# Finding the pressure that gives LaMnO3 (cubic perovskite) a set maximum atomic spin moment

Quantum ESPRESSO 7.5 calculations with PBE guide the search. The target is a maximum atomic spin moment of 2.98 μB for LaMnO3 (cubic perovskite), within 0.01 μB. We vary the pressure. Only a fixed set of settings is available: 0, 3, 6, 9 and 12 GPa.

We begin with 9 GPa. This gives 2.86 μB. We fall short of the target. A second run at 12 GPa shows the direction. It gives 2.74 μB. The last two runs give a linear estimate of about 6.0 GPa. We choose 6 GPa, the closest setting, and find 2.92 μB.

The linear estimate from the last two runs is about 4.0 GPa. The nearest setting we can use is 3 GPa. The result is 2.95 μB. A straight line through the last two runs reaches the target at about 0.0 GPa. The nearest available setting is 0 GPa. It gives 2.97 μB. We are within the tolerance now, and the search stops after five runs.